This record addresses the following question: at which pressure does the mean nearest-neighbour distance of Al2InF9 (P4/mmm) reach 1.8496 Å, within 0.0020 Å? The answer is determined by calculations with MACE-MPA-0 in MACE 0.3.16. The search is restricted to the computed settings, namely 0, 1.5, 3 and 6 GPa.

The first run, at 0 GPa, gives 1.8803 Å. As pressure usually brings the atoms closer together, and the value obtained so far was too high, the search continued with 1.5 GPa. The result was 1.8715 Å. On a straight line through the last two results, the target lies at approximately 5.2 GPa. At 6 GPa, the closest available setting, the value is 1.8487 Å. With this result the target of 1.8496 Å is met within the tolerance, and the search ends.

All of the runs described in this section appear in the table below, ordered as they were performed.

```json
[
  {"pressure (GPa)": 0, "mean nearest-neighbour distance (Å)": 1.8803},
  {"pressure (GPa)": 1.5, "mean nearest-neighbour distance (Å)": 1.8715},
  {"pressure (GPa)": 6, "mean nearest-neighbour distance (Å)": 1.8487}
]
```